### Setting the lattice parameter c of ScInN2 (C2) through the choice of share of In replaced by Ga

Using VASP with PBE, we change the share of In replaced by Ga for ScInN2 (C2) until its lattice parameter c lies within 0.0100 Å of 5.6730 Å. Only 0, 33.3, 66.7 and 100 % are available as settings for the runs.

The run at 66.7 % comes first and returns 5.5377 Å. The value is too low, and with only one run the direction is open, so a second run is made at 100 %. Result: 5.4397 Å.

From a straight line through the last two points, the target lies at about 21 %. At 33.3 %, the nearest available setting, the run gives 5.5855 Å. The target is still not reached after a step in the right direction, so the next run is at 0 %: 5.6706 Å. That meets the target 5.6730 Å within the tolerance. Search complete after four runs.